**Choosing the biaxial strain in the (0001) plane that gives ZrHf3Se5S3 (P3m1) a target band gap**

For ZrHf3Se5S3 (P3m1), we look for the biaxial strain in the (0001) plane at which the band gap comes to 0.35 eV, allowing a deviation of 0.02 eV. Each run uses PBE in SIESTA 5.4.2. These values were computed on structures relaxed beforehand with PBE+D3(BJ). Calculations are available only at the following settings: 0, +1.2, +2.4 and +3.6 %.

We begin at 0 % and obtain 0.17 eV. Since the opening run sat at an end of the available settings and fell short of the target, the search can move in one direction only. The next candidate is +1.2 %, which yields 0.34 eV. This is within the tolerance, so the search ends.